Runs with r2SCAN in VASP are used to find the strain along [11-20] under uniaxial stress at which Sc4InN5 (R-3m) reaches a minimum direct gap of 1.730 eV. A deviation of up to 0.007 eV is accepted. The runs are limited to -1.5, -0.75, 0, +0.75 and +1.5 %.

First run: at 0 %, the value is 1.795 eV. This lies above the target. A second run at +1.5 % should show which way to go. It yields 1.797 eV. The last step went the wrong way. The next run is at -1.5 %, on the other side. It gives 1.666 eV.

The results at -1.5 % and 0 % bracket the target. So we try -0.75 %, which lies between them. The result is 1.731 eV. This result meets the target. The search stops after four runs. Exactly 1.730 eV would fall at about -0.762 %, interpolated between the runs.